# A wanted mean nearest-neighbour distance for Li2CoCl4 (Cmmm) by adjusting the biaxial strain in the (001) plane

Sought: the biaxial strain in the (001) plane that brings the mean nearest-neighbour distance of Li2CoCl4 (Cmmm) to 2.4666 Å, within 0.0030 Å. Each run uses PBE in VASP. Only the settings -4.5, -3, -1.5 and 0 % are available for calculation, and no values in between can be run.

The first run, at −4.5 %, gives 2.4252 Å. It is known that stretching a crystal usually moves its atoms apart. Because the current value is too low, the next run used −3 % and obtained 2.4471 Å. A straight line through the last two runs reaches the target at about −1.7 %. The nearest available setting, −1.5 %, gives 2.4646 Å. This is within the tolerance. The search is complete after three runs.